### Which of the crystals that contain oxygen has the wanted minimum direct gap

This search looks among 11 crystals that contain oxygen for one with a minimum direct gap of 3.792 eV, within 0.100 eV. Candidates are calculated one by one with MS2 in GPAW.

The mean nearest-neighbour distance of every candidate is known from earlier calculations. We list them below.

```
candidate,structure,mean nearest-neighbour distance (Å)
SiGe2SnO8,P-1,1.8472
InBO3,R-3c,1.5362
Al4CN2O,I-42m,1.9108
BaTiO3,Amm2,2.0924
Ca3GeO,Pm-3m,2.5555
SrSnO3,cubic perovskite,2.1985
ZnO,wurtzite,1.9754
KClO3,R3m,1.7783
LaAgO2,R-3m,2.1304
HfPbO3,cubic perovskite,2.2336
SiGeO4,F-43m,1.6339
```

For crystals that contain oxygen, earlier results link the mean nearest-neighbour distance and the minimum direct gap. A larger mean nearest-neighbour distance mostly means a smaller minimum direct gap. The choice of candidates follows this rule. For ZnO, the first candidate, the calculated minimum direct gap is 0.727 eV. The value falls short of the target. InBO3, whose mean nearest-neighbour distance is smaller at 1.5362 Å, is calculated next. It gives 3.726 eV. This crystal meets the target. The search took two runs.